Finding the share of Ge replaced by Hf that sets the density of GeO2 (rutile)

Question: at which share of Ge replaced by Hf does the density of GeO2 (rutile) reach 6.23 g/cm³, within 0.20 g/cm³? We answer this with PBEsol calculations in VASP. The list of possible settings is fixed: 0, 25, 50, 75 and 100 %. Runs at other settings are not possible.

The search begins at 100 %, with a result of 9.44 g/cm³. Run one sat at the edge of the available settings. The value it gave was too high. So the search can only move one way from here. Next up is 75 %, which gives 8.76 g/cm³. Right direction, too short a step. A run at 50 % gives 7.96 g/cm³.

Not far enough yet. Continuing in the same direction, we try 25 %. This gives 7.09 g/cm³. A straight line through the last two points hits the target near 0 %. Running at 0 %, the closest setting, gives 6.14 g/cm³. The result falls within the tolerance. The search is done, with five runs in total.